The aim here is to find the biaxial strain in the (100) plane at which the volume per atom of WSnO5 (Pmc2_1) comes to 16.96 Å³, within 0.05 Å³. Each step is a PBE calculation run in SIESTA 5.4.2. Calculations are available only at 0, +1, +2 and +3 %, so the answer has to be one of these settings.

At 0 %, the starting point, the result is 16.60 Å³. Because stretching a crystal usually gives it more volume and the current value is too low, the search moves to +1 %. The result there is 16.94 Å³. This is within the tolerance, so the search ends here.